Among 9 crystals that contain bismuth, we look for a shear modulus of 69 GPa, to within 3 GPa, running MACE-MPA-0 in MACE for one candidate after another.

The formation energy of each candidate is known from earlier calculations, as listed below.

```
candidate    structure  formation energy (eV/atom)
LiNiRhBi         F-43m                       −0.14
AuPd3SnBi         P3m1                       −0.30
CeAuBiSb          Pmm2                       −0.63
Ba2RuBiO6        Fm-3m                       −1.95
In3Pd8Bi         P-6m2                       −0.43
Na2TaBiO6       P4/mmm                       −1.96
LaBi3       Cu3Au type                       −0.57
LiTi2BiO6       P4/mmm                       −2.49
Zr2GaBiTe2       P-4m2                       −0.66
```

Earlier results for crystals that contain bismuth show that those with a higher formation energy mostly have a lower shear modulus. This guides the choice. First up: CeAuBiSb, with a shear modulus of 30 GPa. Below target, so the search moves to a lower formation energy: Na2TaBiO6 at −1.96 eV/atom gives 80 GPa. Drawing a straight line through the last two points suggests a formation energy of roughly −1.67 eV/atom, so Ba2RuBiO6 (−1.95 eV/atom) is next. It gives 48 GPa. No untried candidate has a formation energy between −1.96 eV/atom and −1.95 eV/atom, which is where the results so far and the search rule place the wanted crystal. The search therefore stops here. Of all results, the one for Na2TaBiO6 came closest, with 80 GPa.